At which biaxial strain in its plane does the mean nearest-neighbour distance of VS2 (single layer) reach 2.3936 Å, within 0.0020 Å? This was determined with PBE calculations in GPAW. At 0, +1, +2 and +3 %, and at no other setting, runs could be performed.

A value of 2.3707 Å is obtained in the first run, at 0 %. It is known that stretching a crystal usually moves its atoms apart. With the current value too low, +2 % is chosen next and yields 2.3897 Å. The last step went in the right direction but not far enough, so the next run is at +3 %, which gives 2.3996 Å. Between the adjacent settings +2 % and +3 % the results enclose 2.3936 Å without either lying within the tolerance. A linear estimate between them gives about +2.4 %. The closest of the computed results is 2.3897 Å, obtained for +2 %.